# Finding the share of Si replaced by Ge that gives ZrHfCo4Si4 (Cmmm) the desired lattice parameter c

The aim here is to find the share of Si replaced by Ge at which the lattice parameter c of ZrHfCo4Si4 (Cmmm) reaches 5.338 Å within 0.005 Å, using MACE-MPA-0 calculations in MACE. Runs are available at 0, 25, 50, 75 and 100 % and at no other settings, which means the setting in question can only be one of these.

The search begins at 100 %, where the result is 5.427 Å.

With the first run placed at an extreme setting and its result too high, the remaining choices all lay on one side of it. The search therefore continued with 75 %, and the result there was 5.397 Å.

A linear estimate from the last two results places the target near 26 %. The closest setting available is 25 %, where the value is 5.337 Å.

This satisfies the tolerance, and the search is complete.